The question was at which biaxial strain in the (110) plane the mean nearest-neighbour distance of Sr2TiSnO6 (P4/m) comes to 2.109 Å, within 0.001 Å. We answered it with PET-OMat-S calculations in UPET. Only the settings -2.25, -1.5, -0.75 and 0 % can be computed.

A first calculation at -0.75 % yielded 2.117 Å.

So far the result is too high. It is known that stretching a crystal usually moves its atoms apart. The search therefore moves to -1.5 %. There the value is 2.108 Å.

This lies within the tolerance of the target value. No further runs are needed.

Between the runs, the value of 2.109 Å would be reached at roughly -1.417 %.